Among 10 crystals that contain oxygen, a crystal is sought whose band gap equals 2.54 eV to within 0.09 eV. Candidates are calculated one after the other with PBE+D2 in Quantum ESPRESSO. The calculations were performed on structures relaxed beforehand with PBEsol.

For all candidates, the mean atomic mass is available beforehand. The values are as follows.

| candidate | mean atomic mass (u) |
|---|---|
| Ca3SnO (Pm-3m) | 50.99 |
| NaNO2 (Imm2) | 17.25 |
| InAgO2 (P6_3/mmc) | 63.67 |
| LiNbO3 (R-3) | 29.57 |
| ZrTi2SnO8 (I-4) | 36.14 |
| SnO2 (P3_221) | 50.24 |
| Nb2O5 (Pbam) | 37.97 |
| ScZnInO4 (R3m) | 41.31 |
| MgZnO2 (Pmc2_1) | 30.42 |
| Al8C4S3O (R3m) | 23.50 |

For crystals that contain oxygen, earlier results indicate that the band gap is mostly smaller where the mean atomic mass is higher. The choice of the next candidate follows this. The first crystal calculated is ScZnInO4, with the result 1.89 eV. With the value too low, ZrTi2SnO8 is chosen next for its lower mean atomic mass of 36.14 u. Its result is 2.42 eV. The result lies below the target. Moving to a lower mean atomic mass, the next candidate is MgZnO2, at 30.42 u, and it gives 2.16 eV. The result for MgZnO2 does not follow the rule of thumb, as it moved away from the target. The mean atomic mass is therefore not all that matters, and the search is continued. Since the value is too low, a candidate with a lower mean atomic mass follows, namely Al8C4S3O with 23.50 u. The calculation gives 0.40 eV. Against the rule of thumb, Al8C4S3O lies further from the target than the previous candidate. The mean atomic mass alone therefore does not determine the result, and the search proceeds. As the value falls short of the target, the next candidate is chosen with a lower mean atomic mass. This is NaNO2 (17.25 u), which yields 2.46 eV. This crystal is therefore the one sought, and the search ends.